**Density of TaMoSeS3 (P3m1) as a function of biaxial strain in the (0001) plane**

The aim is to establish the biaxial strain in the (0001) plane for which the density of TaMoSeS3 (P3m1) lies within 0.020 g/cm³ of 6.613 g/cm³. To this end, runs at several settings were made with PBE+D3(BJ) in GPAW 26.7.0. The available settings are restricted to 0, +1, +2 and +3 %, and no intermediate values can be computed.

The initial run is made at 0 %. It gives 6.726 g/cm³. The next run uses +2 % and gives 6.503 g/cm³. This setting was chosen because the value so far was too high, and stretching a crystal usually lowers its density.

According to a straight line through the last two points, the target lies at about +1.0 %. Of the available settings, +1 % is nearest. It yields 6.612 g/cm³. The deviation from the target is within the tolerance, and the search ends here.